This work finds, by PET-MAD-S 1.6+D3(BJ) calculations with UPET, the biaxial strain in the (0001) plane for which the mean nearest-neighbour distance of WMoSe2S2 (P-6m2) equals 2.4709 Å to within 0.0009 Å. We considered exclusively the values -0.75, 0, +0.75 and +1.5 %.

The first run, at 0 %, gives 2.4646 Å. The value so far is too low. Since stretching a crystal usually moves its atoms apart, the next run uses +1.5 % and gives 2.4768 Å. A straight line through the last two runs reaches the target near +0.77 %. The nearest available setting, +0.75 %, gives 2.4709 Å. This value is within the tolerance, and the search stops here after three runs.